PBEsol calculations in VASP 6.6.1 are used to find the pressure at which the change in volume per atom of NbCrN2 (R-3m) equals -4.542 % to within 0.200 %. Runs are available at 5, 10, 15 and 20 GPa and at no other settings.

The first run, at 5 GPa, gives -1.615 %. With the first run at a limit of the range and its value too high, the remaining choices all lie on one side. The run at 10 GPa yields -3.084 %.

A straight line through the last two runs reaches the target at about 15.0 GPa. The nearest available setting is 15 GPa, which gives -4.439 %. The result is close enough to the target of -4.542 %, and no further runs are needed.

Below is a summary of all runs described in this section, in the order in which they were carried out.

| pressure (GPa) | change in volume (%) |
|---|---|
| 5 | -1.615 |
| 10 | -3.084 |
| 15 | -4.439 |